Goal: find the biaxial strain in the (001) plane at which the mean nearest-neighbour distance of GaAgTe2 (I-42d) equals 2.720 Å to within 0.001 Å. Method: MACE-MPA-0 calculations in MACE. Only the following settings can be used in a run: 0, +0.5, +1 and +1.5 %.

We start at 0 %. The result is 2.714 Å. At this point the result is too low. It is known that stretching a crystal usually moves its atoms apart. Applying this, the next setting is +0.5 %, and the run gives 2.717 Å. The linear estimate from the last two runs is about +1.00 %. At +1 %, the nearest available setting, the result is 2.720 Å. The value is close enough to the target of 2.720 Å, so no further run is needed.